## Control of density in SrHfAl2O6 (Imm2) by biaxial strain in the (001) plane

We determine the biaxial strain in the (001) plane at which the density of SrHfAl2O6 (Imm2) reaches 6.37 g/cm³ to within 0.01 g/cm³, using PBE calculations in VASP. No settings other than -1.6, -0.8, 0, +0.8 and +1.6 % were included in the calculations.

The first calculation, at 0 %, gives 6.52 g/cm³. The present value is too high. Because stretching a crystal usually lowers its density, the appropriate next setting is +1.6 %, and this yields 6.37 g/cm³. Agreement with 6.37 g/cm³ is thus achieved within the tolerance, concluding the search after two runs.